The thickness of a film with (110) faces is sought at which CsCl (CsCl type) has a minimum direct gap of 4.475 eV, with a tolerance of 0.006 eV. Calculations with PBEsol in GPAW decide the question. Only the settings 8.6, 11.5, 14.4 and 17.3 Å can be computed.

The first run, at 17.3 Å, gives 4.513 eV. With 11.5 Å, the next run gives 4.477 eV. This setting was chosen because the first run, made at the outermost available setting, gave a value above the target, which leaves settings on one side only. The value at 11.5 Å, 4.477 eV, satisfies the target of 4.475 eV.